Search over pressure for a given mean nearest-neighbour distance of LaAlO3 (R-3c)

The aim is to find the pressure at which the mean nearest-neighbour distance of LaAlO3 (R-3c) reaches 2.004 Å, within 0.001 Å. This is determined from r2SCAN calculations in VASP. No runs can be made at settings other than 0, 3, 6, 9 and 12 GPa.

A first run at 0 GPa yields 2.025 Å. The value so far is too high. Since pressure usually brings the atoms closer together, the next setting is 3 GPa, which gives 2.017 Å. A straight line through the last two runs reaches the target at about 7.9 GPa. The nearest available setting is 9 GPa, which gives 2.004 Å. With this result the target of 2.004 Å is met within the tolerance, after three runs in total.

The table lists the runs above in the sequence in which they were made.

| pressure (GPa) | mean nearest-neighbour distance (Å) |
|---|---|
| 0 | 2.025 |
| 3 | 2.017 |
| 9 | 2.004 |